Searching films with (110) faces for a target electron affinity

We want a crystal among 12 films with (110) faces whose electron affinity is 2.8 eV to within 0.1 eV. Each candidate is calculated separately with PBE+D3 in VASP. The geometries come from a prior relaxation with PBE.

The table lists the band gap of each candidate, taken from earlier calculations.

```
candidate     crystal structure             film  band gap (eV)
CuBr(110)           zinc blende           12.1 Å          1.162
CdO(110)            zinc blende           10.9 Å          0.484
SiC(110)            zinc blende  6.2 Å, H-capped          2.457
NaS2(110)                 I-42d           10.3 Å          1.836
SiO2(110)                C222_1           13.1 Å          1.584
MgZnO2(110)              P4/mmm            8.6 Å          1.177
CuInS2(110)               I-42d            7.9 Å          0.678
GaCuSe2(110)              I-42d            8.0 Å          0.990
InSb(110)           zinc blende           11.7 Å          0.503
SiCO4(110)               C222_1            4.5 Å          6.338
InCuSe2(110)              I-42d            8.3 Å          0.612
RbKCl2(110)              P4/mmm           19.7 Å          4.764
```

Earlier calculations on films with (110) faces show band gaps and electron affinities mostly moving in opposite directions: a larger band gap tends to come with a smaller electron affinity. The search relies on this. MgZnO2(110) is calculated first and gives 3.4 eV. To bring the value down, the next choice has a larger band gap: SiC(110), with 2.457 eV, giving 2.7 eV. The result meets the target, so this crystal ends the search.